We want the mean nearest-neighbour distance of ZrPdS4 (P2/m) to come to 2.458 Å, within 0.001 Å, by changing the biaxial strain in the (100) plane. Calculations with r2SCAN+rVV10 in the unnamed code show when it does. The choice is limited to -1.2, 0, +1.2 and +2.4 %, the only settings at which runs can be made.

The first run, at 0 %, gives 2.451 Å. So far the result is too low. We know that stretching a crystal usually moves its atoms apart, so we move to +1.2 % and get 2.457 Å. The result is within the tolerance, so no more runs are needed. The search took two runs.